Which biaxial strain in the (100) plane gives Pt4SiGe3 (Pm) a strain normal to the plane of -0.6 %, within 0.1 %? Calculations with PBEsol, carried out in VASP, settle this. No settings other than -1, -0.5, +0.5 and +1 % can be run.

The initial run is made at -1 % and gives 1.2 %. The value so far is too high. It is known that a crystal that is stretched in a plane usually gets thinner across it. The next run therefore uses -0.5 %, which gives 0.6 %. A linear estimate from the last two results points to about +0.50 %. The closest setting that can be used is +0.5 %. It yields -0.5 %. The target of -0.6 % is thus met within the tolerance. The search ends after three runs.